## Search for the biaxial strain in the (100) plane at which Fe2Ni9Pt (P4/mmm) reaches a target mean nearest-neighbour distance

This section describes a search for the biaxial strain in the (100) plane that brings the mean nearest-neighbour distance of Fe2Ni9Pt (P4/mmm) to 2.4625 Å, with a tolerance of 0.0010 Å. All runs use EAM in LAMMPS 22 Jul 2025. Calculations can be performed only at 0, +1.5, +3 and +4.5 %.

A first calculation at 0 % yields 2.4886 Å. The first run was made at the extreme setting of the range, and the value obtained there was too high. Only settings on one side remain, so +1.5 % is run next. It gives 2.4815 Å.

A straight line through the last two runs reaches the target at about +5.5 %. The nearest available setting, +4.5 %, is used next and gives 2.4623 Å. The search therefore ends, the target of 2.4625 Å having been reached within the tolerance after three runs.